We look for a Young's modulus of 53 GPa, within 1 GPa, among 14 crystals that contain arsenic, calculating one candidate at a time with GFN1-xTB in tblite. From earlier calculations we already know the volume per atom for each candidate:

| candidate | volume per atom (Å³) |
|---|---|
| B4AsN3 (P-43m) | 7.7 |
| AlGa4As5 (R3m) | 23.6 |
| Ga3In2As5 (Imm2) | 24.6 |
| Al2AsP (Pmmm) | 16.8 |
| Al3Ga4As7 (R3m) | 23.0 |
| Al3In2AsP4 (R3m) | 23.4 |
| Al2GaAs3 (P3m1) | 22.4 |
| Ga3SbAs3P (Pm) | 22.9 |
| Al3As2P (P6_3mc) | 21.5 |
| Ga4SbAs3 (P6_3mc) | 25.3 |
| Al3Ga3As5N (Pmm2) | 20.7 |
| AlIn6As3P4 (R3m) | 26.2 |
| AlGa4As4P (R3m) | 23.2 |
| Al3Ga4As7 (C2) | 23.0 |

Among crystals that contain arsenic, a larger volume per atom mostly goes with a lower Young's modulus, according to earlier results. This helps us choose. The first candidate is Al3Ga4As7 (R3m), with a Young's modulus of 74 GPa. The result is above the target, so we move to a larger volume per atom. The crystal AlGa4As5, at 23.6 Å³, gives 75 GPa. Against the rule of thumb, AlGa4As5 took us away from the target. The volume per atom alone does not decide the result, so the search goes on. Since the value is too high, the next candidate has a larger volume per atom: Ga3In2As5 with 24.6 Å³, giving 64 GPa. This lies above the target. A crystal with a larger volume per atom comes next, namely Ga4SbAs3 (25.3 Å³), and the result is 70 GPa. This is a step in the wrong direction: Ga4SbAs3 breaks the rule of thumb. More than volume per atom matters here, and we keep looking. To come down, we choose AlIn6As3P4, whose volume per atom is larger, at 26.2 Å³. Its result is 53 GPa. This crystal meets the target within the tolerance, and the search ends after five runs.